At what share of Sn replaced by C does the density of Si5Sn3 (P-43m) equal 3.79 g/cm³ to within 0.06 g/cm³? This is determined by r2SCAN calculations in VASP. Calculations are available only at the following settings: 0, 33.3, 66.7 and 100 %.

A first calculation at 0 % returns 4.09 g/cm³. An extreme setting was used first and gave a value above the target. The search is thus confined to the settings on the opposite side, of which 33.3 % is taken next. It yields 4.00 g/cm³. Right direction, insufficient step. Next run at 66.7 %: 3.81 g/cm³. With this result the target of 3.79 g/cm³ is reached within the tolerance, and the search stops.